Here's the question: at which biaxial strain in the (001) plane does the volume per atom of Mg4SiSnO8 (F-43m) reach 10.25 Å³, to within 0.01 Å³? We answer it with PBEsol calculations in VASP 6.6.1. Our options for the calculation are -2.4, -1.6, -0.8 and 0 %. Any answer has to be one of these.

Our first run is at 0 %, and it returns 10.42 Å³. So far the result is too high. We know that stretching a crystal usually gives it more volume. That points us to -0.8 %, which comes out at 10.33 Å³. Drawing a straight line through these two points, the target falls at roughly -1.51 %. We go to -1.6 %, the closest setting we can use, and get 10.25 Å³. Close enough to 10.25 Å³, and the search ends after three runs.